Task: find the biaxial strain in the (001) plane at which the volume per atom of W2MoO9 (Cmmm) reaches 16.37 Å³, within 0.05 Å³. Calculations with PBE in VASP answer this. At 0, +1.2, +2.4 and +3.6 % a run is possible, and at no other setting.

A first calculation at 0 % returns 15.34 Å³. Because stretching a crystal usually gives it more volume, a value that is too low calls for a move toward +1.2 %. There the result is 15.69 Å³. By a linear estimate, the target lies near +3.5 %. The next run uses the nearest setting, +3.6 %, and returns 16.40 Å³. Close enough to 16.37 Å³. The search stops after three runs.